## Which of the crystals that contain zinc has the density we want?

In this exercise I search 14 crystals that contain zinc for a density of 7.078 g/cm³, within 0.100 g/cm³, calculating one candidate at a time with PBEsol in GPAW 26.7.0. The mean atomic mass is known for all candidates. The table below shows it.

| candidate | structure | mean atomic mass (u) |
|---|---|---|
| K2ZnHgAs2 | P-6m2 | 82.33 |
| ZnBeTe2 | P-4m2 | 82.40 |
| CaZn2 | P6/mmm | 56.95 |
| ZnCdCl4 | I-4 | 53.27 |
| MgZnCdO3 | Cm | 41.68 |
| Zn2SiGeAs4 | Ama2 | 66.40 |
| ZnF2 | rutile | 34.46 |
| ZnAl3 | P6_3/mmc | 36.58 |
| ZnHg3S4 | Cm | 99.42 |
| MnZnTe2 | R-3m | 93.88 |
| Zn6As3P | R-3m | 64.80 |
| ZnSnSeS | R3m | 73.78 |
| ZnSeO4 | F-43m | 34.72 |
| Zn2AlCuTe4 | Aem2 | 91.46 |

For crystals that contain zinc, a higher mean atomic mass has mostly gone with a higher density in earlier results, and this guides my choice.

I start with ZnSeO4. The calculation gives 3.522 g/cm³. Too low. The next candidate should have a higher mean atomic mass, so I pick MnZnTe2 (93.88 u), which gives 7.103 g/cm³. With this result I have found the crystal I was looking for.